### Finding the biaxial strain in the (0001) plane that gives Al2SbAs (R3m) a chosen maximum zone-centre phonon frequency without LO shift

What biaxial strain in the (0001) plane brings the maximum zone-centre phonon frequency without LO shift of Al2SbAs (R3m) to 346.4 cm⁻¹? We accept anything within 0.4 cm⁻¹ and find it with PET-OMat-S calculations in UPET. The list of possible settings is short: -1.5, -0.75, 0, +0.75 and +1.5 %. Nothing outside that list can be run.

At 0 %, our first calculation comes out at 348.6 cm⁻¹. The result is too high, and we need a second point to know which way to move. At +1.5 % we get 343.8 cm⁻¹.

A straight line through the two most recent points crosses the target at about +0.69 %. Running at the nearest setting, +0.75 %, gives 346.3 cm⁻¹. That is within the tolerance of the target, so the search ends here.